For 12 crystals of four elements, the aim was to find one with a formation energy of 0.338 eV/atom, within 0.070 eV/atom. The formation energy was obtained one candidate at a time, with PBEsol in Quantum ESPRESSO.

The mean atomic mass is already known for every candidate and is listed below:

```
candidate    structure  mean atomic mass (u)
TaNb4VN6           P-6                 57.30
Ti4GeSnO12        C222                 31.93
AlGa2Sb2As       I-4m2                 80.81
CaMgAsBr          Pmm2                 54.80
AlGaAuP3          P3m1                 64.43
LiReBiSb        I4/mmm                130.97
Cs4HfPbCl12       R-3m                 74.60
YSc3GaN5           R3m                 36.35
K2Hg3Si2S8          C2                 66.17
Mg2MoC2F         P-6m2                 31.26
CaH12Cl2O6        P321                 10.43
GaIn3SbAs3        Amm2                 95.09
```

For crystals of four elements, a higher mean atomic mass has been found in earlier results to go mostly with a higher formation energy. The choice was guided by this. A value of -0.626 eV/atom was obtained for Mg2MoC2F, the first candidate. Too low a result was obtained, and the next candidate, K2Hg3Si2S8, was picked for its higher mean atomic mass of 66.17 u. Its result is -0.704 eV/atom. For K2Hg3Si2S8, the result went the wrong way, which shows that the mean atomic mass does not decide everything. The search was continued from there. To bring the result up, LiReBiSb was taken next, as its mean atomic mass of 130.97 u is higher. It gave 0.298 eV/atom. This lies within the tolerance, and the search was stopped after three runs, with this crystal as the result.